Which biaxial strain in the (0001) plane brings the volume per atom of Co2Rh (P-3m1) to 11.92 Å³? We accept anything within 0.03 Å³. To find out, we run SevenNet-l3i5 in SevenNet. There are runs at -1, 0, +1 and +2 %. Those are the only settings we can use.

First try: 0 %. That gives 12.04 Å³. Right now we are too high. From physics, stretching a crystal usually gives it more volume. So the next run should use −1 %. That run gives 11.91 Å³. That result falls inside the tolerance. The search ends here, with two runs in total. If we interpolate between the runs, we get about −0.92 % for exactly 11.92 Å³.